**Tuning the lattice parameter a of AlN (zinc blende) by share of Al replaced by In**

We looked for the share of Al replaced by In at which AlN (zinc blende) has a lattice parameter a of 4.55 Å, to within 0.03 Å, using revTPSS in VASP. Only the settings 0, 25, 50, 75 and 100 % were available for the runs.

We started at 50 %, which gave 4.69 Å. Too high. With only one point the direction was unclear, so we ran a second calculation at 100 %, which gave 5.03 Å. A linear estimate from the last two runs gave about 29 %. At 25 %, the nearest available setting, the result was 4.54 Å. It lay within the tolerance, and the search stopped there.